Crystals that contain aluminium with a prescribed effective hole mass

Task: find, among 11 crystals that contain aluminium, a crystal whose effective hole mass is 0.405 mₑ (tolerance 0.010 mₑ). Method: r2SCAN+D3(BJ), program: GPAW, one candidate per run. The geometries come from an earlier relaxation with PBE. For each candidate, the minimum direct gap is already available from previous calculations:

```
candidate,structure,minimum direct gap (eV)
Al4GaInSb6,P3m1,0.5
AlP,wurtzite,2.9
GaAlSb2,P3m1,0.6
Al2AsP,P3m1,2.3
AlGa5As6,C222,0.9
AlGaInAs3,Cm,0.7
Al2CS,R3m,2.2
GaAlAs2,P3m1,1.3
GaAlP2,P3m1,2.1
Al3AsP2,Pmn2_1,1.7
Al3SbAs2,P3m1,1.0
```

For crystals that contain aluminium, earlier results indicate that the effective hole mass is mostly larger where the minimum direct gap is larger. The choice of candidates follows this trend. First candidate: Al4GaInSb6, with 0.169 mₑ. Too low, so a larger minimum direct gap is chosen: Al3AsP2, at 1.7 eV. Result: 0.411 mₑ. The result is within the tolerance, so this is the crystal that was looked for.